# Which of the crystals of space group R-3m that contain tellurium has the required elastic constant C11?

The task is to find, among 12 crystals of space group R-3m that contain tellurium, a crystal whose elastic constant C11 is 75.29 GPa within 2.00 GPa. Each candidate is calculated in turn with PBEsol, using VASP.

For each candidate the formation energy has been calculated before, and the values are listed in the table.

| candidate | formation energy (eV/atom) |
|---|---|
| ScAuTe2 | -0.624 |
| InBiTe2 | -0.235 |
| Bi4Te3 | -0.161 |
| Sc2GeTe | -1.068 |
| NaLaTe2 | -1.361 |
| NaSbTe2 | -0.438 |
| CsLaTe2 | -1.462 |
| KYTe2 | -1.394 |
| CsYTe2 | -1.400 |
| RbYTe2 | -1.389 |
| CdPb3Te4 | -0.342 |
| Mg2TeSe | -1.016 |

In earlier results for crystals of space group R-3m that contain tellurium, those with a higher formation energy have mostly had a higher elastic constant C11, so we choose candidates with this in mind. Take CdPb3Te4 first. Its calculated elastic constant C11 is 72.07 GPa. That is too low, so we turn to a crystal with a higher formation energy: InBiTe2, whose formation energy is -0.235 eV/atom. It gives 70.57 GPa. This result for InBiTe2 runs against the rule of thumb, showing that other things besides the formation energy matter. The search continues. Since the value is too low, we choose Bi4Te3, with a higher formation energy of -0.161 eV/atom, and obtain 75.67 GPa. So this is the crystal we were seeking, and no further candidates need be examined.